# Screening crystals of space group I-4m2 that contain phosphorus for a target transverse speed of sound

Aim: among 14 crystals of space group I-4m2 that contain phosphorus, find one with a transverse speed of sound of 2.274 km/s, within 0.100 km/s. Candidates are calculated one by one with GFN1-xTB in tblite. Earlier calculations give the following volume per atom for the candidates.

| candidate | volume per atom (Å³) |
|---|---|
| AlIn2AsP2 | 24.78 |
| GaIn2AsP2 | 25.20 |
| B5SbAs2P2 | 13.24 |
| Al2InP3 | 23.09 |
| Al2In3P5 | 24.38 |
| AlGa2P3 | 22.10 |
| Ga3As2P | 23.47 |
| Al3AsP2 | 21.46 |
| Ga3AsP2 | 22.96 |
| In5As2P3 | 27.12 |
| B3PN2 | 7.80 |
| AlGa2AsP2 | 22.45 |
| Ga5As4P | 23.70 |
| Al5As2P3 | 21.46 |

For crystals of space group I-4m2 that contain phosphorus, volume per atom and transverse speed of sound have mostly moved in opposite directions in earlier results: a larger volume per atom, a lower transverse speed of sound. Candidates are picked accordingly.

Run 1: In5As2P3. Result 1.979 km/s. Since the value is below the target, AlIn2AsP2 follows, with its smaller volume per atom of 24.78 Å³. It gives 2.275 km/s. This crystal meets the target within tolerance, found after two runs. End of search.